**The strain along [0001] under uniaxial stress at which Al5As2P3 (R3m) reaches a target volume per atom**

For Al5As2P3 (R3m), we search for the strain along [0001] under uniaxial stress that brings the volume per atom to 22.16 Å³. A result within 0.02 Å³ counts as a match. The method is PBE, and the program is VASP 6.6.1. The runs are limited to -1, 0, +1 and +2 %.

The first run is at -1 %. It gives 21.76 Å³.

The value so far is too low. We know that stretching a crystal usually gives it more volume. So the next run used +1 %. It gave 22.03 Å³.

We draw a straight line through the last two results. It meets the target at about +2.0 %. So we run at +2 %, the closest available setting, and get 22.16 Å³.

This is within the tolerance of the target, so the search ends.